We look for the biaxial strain in the (001) plane at which ZnSe (zinc blende) has a minimum direct gap of 2.183 eV, within 0.010 eV. The runs use HSE06@PBE in GPAW. Before the calculations, the structures were relaxed with PBEsol. The search is limited to 0, +0.8, +1.6 and +2.4 %. Runs at other settings are not possible.

We start at 0 %. The result is 2.371 eV. The first run used an end setting and gave a value that was too high. Only settings on one side remain. The next is +1.6 %, which gives 2.221 eV. The value moved toward the target but stopped short. At +2.4 %, further on, it is 2.150 eV. No setting meets the target. +1.6 % and +2.4 % are neighbours, and the target of 2.183 eV lies between their results. Neither is within the tolerance. The closest is +2.4 %, with 2.150 eV. A straight line between the two reaches 2.183 eV at about +2.03 %.